# Adjustment of the lattice parameter a of Ti2MoN3 (Immm) by pressure

The aim is to determine the pressure for which Ti2MoN3 (Immm) attains a lattice parameter a of 2.9606 Å, within a tolerance of 0.0020 Å. The calculations are carried out in CP2K 2026.2 with PBE. Calculations are available only at the following settings: 0, 4, 8 and 12 GPa.

The first run, at 0 GPa, gives 2.9975 Å. So far the result is too high. It is known that pressure usually shortens the lattice parameters. The search therefore moves to 4 GPa, which yields 2.9842 Å.

The straight line defined by the last two runs meets the target at approximately 11.1 GPa. The next run is therefore made at 12 GPa, the nearest available setting, giving 2.9599 Å. This lies within the tolerance around the target of 2.9606 Å, and the search ends after three runs.